### Selecting from crystals that contain aluminium by elastic constant C33

We calculate the elastic constant C33 of 9 crystals that contain aluminium one after another, with MACE-MPA-0 in MACE, until one lands within 9.0 GPa of 128.3 GPa. Each candidate already has a calculated formation energy. The values are these:

| candidate | structure | formation energy (eV/atom) |
|---|---|---|
| YTiAl2O6 | P4/mmm | −2.863 |
| Al6As3P2N | P31m | −0.576 |
| TaAlIr2 | P4/mmm | −0.815 |
| MgAlInO4 | R3m | −2.548 |
| AlGa3Sb2As2 | R3m | −0.235 |
| AlGaIn5N7 | R3m | −0.171 |
| Al7Si7Ge2 | P3m1 | 0.258 |
| TiAlIr2 | P4/mmm | −0.908 |
| SrZrAl2O6 | P4/mmm | −3.042 |

Among crystals that contain aluminium, earlier results show that a higher formation energy mostly goes with a lower elastic constant C33. This guides the choice. The search begins with SrZrAl2O6, whose elastic constant C33 is 346.9 GPa. Since the value is too high, we choose Al6As3P2N, whose formation energy is higher at −0.576 eV/atom. Its result is 165.4 GPa. The linear estimate from the last two results is a formation energy of about −0.072 eV/atom. The nearest remaining candidate is AlGaIn5N7, at −0.171 eV/atom, which gives 251.4 GPa. Against the rule of thumb, AlGaIn5N7 lands further from the target. The formation energy is clearly not the only factor. Since the value is too high, we choose Al7Si7Ge2, whose formation energy is higher at 0.258 eV/atom. Its result is 132.9 GPa. This crystal meets the target of 128.3 GPa. The search ends after four runs.